Target film height of Ge2PBr (single layer): determination of the biaxial strain in its plane

The biaxial strain in its plane is sought at which Ge2PBr (single layer) has a film height of 8.476 Å within 0.010 Å. Each run is a PBEsol calculation in GPAW 26.7.0. The choice of setting is restricted to -2, -1, 0, +1 and +2 %.

Starting at −2 % gives 8.586 Å. With the first run at an extreme setting giving too high a value, the search can continue on one side only. It continues with −1 %, which gives 8.524 Å.

A straight line through the last two runs reaches the target at about −0.2 %. The nearest available setting, 0 %, gives 8.470 Å. The target 8.476 Å is met within the tolerance, which ends the search after three runs.

Below, the same runs appear in the order in which they were carried out.

| strain (%) | height (Å) |
|---|---|
| −2 | 8.586 |
| −1 | 8.524 |
| 0 | 8.470 |